# Search over pressure for a specified maximum zone-centre phonon frequency without LO shift of RhIrO4 (Cmmm)

This memo sets out a search for the pressure giving RhIrO4 (Cmmm) a maximum zone-centre phonon frequency without LO shift of 809.1 cm⁻¹ within 4.0 cm⁻¹, using PBEsol calculations in the unnamed plane-wave code. Only the settings 0, 4, 8, 12 and 16 GPa are available for calculation.

Starting at 0 GPa, the value obtained is 751.0 cm⁻¹. The first result, taken at the end of the range, falls short of the target. That leaves settings on one side only, and 8 GPa is tried next, giving 789.9 cm⁻¹. A straight line through the last two runs suggests 11.9 GPa. The nearest setting that can be used is 12 GPa, giving 807.9 cm⁻¹. This meets the target of 809.1 cm⁻¹ within tolerance. The search is complete after three runs.

The table below lists each run in turn, from first to last.

```
pressure (GPa)  max. phonon at Γ, no LO shift (cm⁻¹)
0                                              751.0
8                                              789.9
12                                             807.9
```